Screening crystals of space group Imm2 that contain tin by Young's modulus

The aim is to find, among 9 crystals of space group Imm2 that contain tin, one whose Young's modulus comes to 78.8 GPa, within 10.0 GPa. I ran PET-OMAD-S in UPET 0.3.1 for one candidate at a time.

Each candidate's mean nearest-neighbour distance is known from earlier calculations and is given in the following table.

```
candidate,mean nearest-neighbour distance (Å)
Si3GeSn2,2.4950
Si5Sn,2.3841
Si4SnC5,1.9068
Si4Ge2SnC3,2.0409
Si3Ge2Sn,2.4288
TiSnAs2Te2,2.7880
SiGe3Sn2,2.5191
Si2GeSn3,2.5616
Si2GeSn3N8,1.9491
```

Among crystals of space group Imm2 that contain tin, the earlier calculations mostly pair a larger mean nearest-neighbour distance with a lower Young's modulus. I applied this rule only to crystals of space group Imm2 that contain tin when choosing the next candidate.

First I calculated Si3Ge2Sn and got 92.3 GPa.

That is too high, so I moved to a crystal with a larger mean nearest-neighbour distance: Si3GeSn2, at 2.4950 Å. It gave 80.5 GPa.

Since this result is within the tolerance, I stopped here. This is the crystal the search was for.